**Data on CrReO4 (Immm): density versus strain along [001] under uniaxial stress**

This section follows a search for the strain along [001] under uniaxial stress that brings the density of CrReO4 (Immm) to 7.815 g/cm³, with a tolerance of 0.006 g/cm³, based on PBE runs in VASP 6.6.1. Runs are available at 0, +0.75, +1.5 and +2.25 % and at no other settings, which means the setting in question can only be one of these.

Starting at +1.5 %, the calculation gives 7.860 g/cm³. It is known that stretching a crystal usually lowers its density. With the current value too high, this pointed the search toward +2.25 %, and the run there gave 7.818 g/cm³. The result is within the tolerance of the target, which concludes the search.